Among 16 crystals that contain zinc, we seek one with a band gap of 3.983 eV within 0.100 eV. The band gap is calculated for one candidate at a time with HSE06@PBE in GPAW. All calculations were performed on structures previously relaxed at the PBEsol level.

The following table gives the known mean atomic mass for all candidates.

<table>
<tr><th>candidate</th><th>mean atomic mass (u)</th></tr>
<tr><td>Sr3CaZn2N4 (Amm2)</td><td>49</td></tr>
<tr><td>ZnBeCdSe3 (P3m1)</td><td>71</td></tr>
<tr><td>Zn4S3O (Cm)</td><td>47</td></tr>
<tr><td>MgZn7Se8 (Pm)</td><td>70</td></tr>
<tr><td>ZnSiN2 (P3m1)</td><td>30</td></tr>
<tr><td>Zn3Cd3SeS5 (P3m1)</td><td>64</td></tr>
<tr><td>Mg3ZnO4 (Cm)</td><td>25</td></tr>
<tr><td>Zn8Te4Se3S (I-4m2)</td><td>81</td></tr>
<tr><td>Zn4SiGeO8 (I-4)</td><td>35</td></tr>
<tr><td>Zn2CdSeS2 (I-4m2)</td><td>64</td></tr>
<tr><td>MgZnO2 (Pmc2_1)</td><td>30</td></tr>
<tr><td>ZnBeS2 (P3m1)</td><td>35</td></tr>
<tr><td>Mg2ZnS3 (P-3m1)</td><td>35</td></tr>
<tr><td>Mg2Zn3CdO6 (P3m1)</td><td>38</td></tr>
<tr><td>ZnCd4Se4S (Cm)</td><td>86</td></tr>
<tr><td>Mg3Zn5Se4S4 (Pm)</td><td>53</td></tr>
</table>

For crystals that contain zinc, prior data suggest that the mean atomic mass and the band gap move in opposite directions: a higher mean atomic mass mostly coincides with a smaller band gap. This relation is used to guide the search. The first candidate is ZnBeCdSe3, with a calculated band gap of 2.093 eV. The value lies below the target. The next candidate, MgZnO2, has a lower mean atomic mass of 30 u and gives 3.869 eV. A linear estimate places the target at a mean atomic mass of about 27 u. Among the candidates still available, Mg3ZnO4 (25 u) lies nearest and returns 3.948 eV. With this result, the desired crystal has been found after three runs in total.